# Selection from films that contain arsenic by ionisation energy

The task is to find, among 11 films that contain arsenic, a crystal with an ionisation energy of 4.93 eV, within 0.04 eV. Candidates are calculated one at a time with r2SCAN in VASP. Previously calculated values of mean nearest-neighbour distance are as follows.

```
candidate,crystal structure,film,mean nearest-neighbour distance (Å)
CdGeAs2(110),I-42d,6.3 Å,2.454
Al2Ga3As5(100),I-4m2,4.0 Å,2.388
Ga5As4P(100),Imm2,7.9 Å,2.394
Ga2InSbAs2(100),Imm2,8.4 Å,2.510
AlIn2AsP2(010),Cm,8.2 Å,2.425
TaNbAsP(010),Pc,9.6 Å,2.504
Al3AsP2(010),Imm2,11.8 Å,2.355
B5SbAs4(11-20),R3m,3.4 Å,1.994
Ga4Sb3As(010),Cm,10.6 Å,2.543
In3SbAsP(100),Imm2,10.9 Å,2.627
Al4GaAsP4(010),Cm,3.9 Å,2.293
```

The choice of candidates follows a trend seen in earlier results for films that contain arsenic, where a larger mean nearest-neighbour distance mostly goes with a lower ionisation energy. For Al2Ga3As5(100), the first candidate, the ionisation energy comes out as 5.65 eV. Too high. Moving to a larger mean nearest-neighbour distance, the next candidate is In3SbAsP(100) (2.627 Å), with a result of 4.86 eV. A linear estimate based on the last two results points to a mean nearest-neighbour distance of about 2.606 Å, and Ga4Sb3As(010), the nearest remaining candidate at 2.543 Å, yields 4.80 eV. For Ga4Sb3As(010), the result departed from the target, in contrast to the expected trend. This shows that the mean nearest-neighbour distance alone does not decide the result. The search continues. With the result too low, the search turns to a smaller mean nearest-neighbour distance. Ga2InSbAs2(100), with 2.510 Å, gives 4.94 eV. The result agrees with the target of 4.93 eV within the tolerance. The search ends with this crystal.